We look for the pressure at which AgCl (rock salt) has a density of 6.415 g/cm³. A deviation of up to 0.030 g/cm³ is accepted. Each run is a PBEsol calculation with Quantum ESPRESSO 7.5. Runs are only possible at 0, 2, 4 and 6 GPa.

We start at 2 GPa. The result is 6.079 g/cm³.
The last result is too low. The relevant physics is that pressure raises the density. 4 GPa lies on the side this suggests. Its result is 6.250 g/cm³.
Drawing a straight line through the last two results gives about 5.9 GPa. The next run is at 6 GPa, the nearest option. The result is 6.404 g/cm³.
That is close enough to 6.415 g/cm³. We stop after three runs.